Finding the pressure that gives AlInCdO4 (R3m) a chosen density

We want the pressure that brings the density of AlInCdO4 (R3m) to 6.351 g/cm³. A deviation of up to 0.020 g/cm³ is accepted. The runs use PET-MAD-S 1.6, in UPET 0.3.1. Runs are only possible at 0, 5, 10 and 15 GPa.

We start at 10 GPa. The result is 6.522 g/cm³.

The current value is too high. It is known that pressure raises the density. This points towards 0 GPa, which gives 6.181 g/cm³.

A linear estimate from the last two points puts the target near 5.0 GPa. We run at 5 GPa, the closest setting on offer, and get 6.359 g/cm³.

This is within the tolerance, so the search ends.